Finding the biaxial strain in the (001) plane at which W (bcc) reaches a target strain normal to the plane

We want the biaxial strain in the (001) plane at which W (bcc) has a strain normal to the plane of 1.24 %, give or take 0.20 %. To find it we run PBE calculations with CP2K. Keep in mind, though, that runs are possible at -3, -1.5, +1.5 and +3 % and nowhere in between.

First we try −3 %. That gives 2.48 %.

The value so far is too high, and since a crystal that is stretched in a plane usually gets thinner across it, the next setting to try is −1.5 %, which gives 1.22 %. That is close enough, and with two runs made the search is finished.